Matching a target elastic constant C33 within a set of crystals of space group P6/mmm

Here the search is over 16 crystals of space group P6/mmm for an elastic constant C33 of 187.7 GPa, allowing 8.0 GPa. The calculations are done one at a time with SevenNet-l3i5 in SevenNet 0.13.0.

Earlier calculations give the volume per atom for every candidate, listed below.

```
candidate  volume per atom (Å³)
TiAl6Co6                  12.75
ZrIr3B2                   13.21
LaCo3Si2                  14.60
Ni3CuSn2                  16.50
ZrRh3B2                   12.86
MgGa6Co6                  13.31
Ni3AuSn2                  17.24
IrPb                      22.12
Ni3Sn2Sb                  17.91
FeCoSn2                   17.59
LaFe3Si2                  14.70
MgFeB4                     8.14
Cs2Zn3N2O                 29.29
YCo3NiB                   12.38
LaZn3Si2                  18.47
LaRu3Pb2                  21.51
```

Among crystals of space group P6/mmm, the earlier results show a trend: a larger volume per atom mostly comes with a lower elastic constant C33. This tells us where to look.

The first candidate, Ni3CuSn2, gives 231.3 GPa. Since the result is too high, I moved to a crystal with a larger volume per atom, namely LaZn3Si2 (18.47 Å³), which gives 126.7 GPa. The linear estimate from the last two results is a volume per atom of roughly 17.32 Å³. Ni3AuSn2, with 17.24 Å³, is the closest of those left, and its result is 209.5 GPa. This is too high. Going to a larger volume per atom leads to Ni3Sn2Sb, at 17.91 Å³, which gives 164.6 GPa. This is too low. Going to a smaller volume per atom leads to FeCoSn2, at 17.59 Å³, which gives 187.2 GPa. With this result the crystal counts as a match for 187.7 GPa, and no further candidates need to be checked.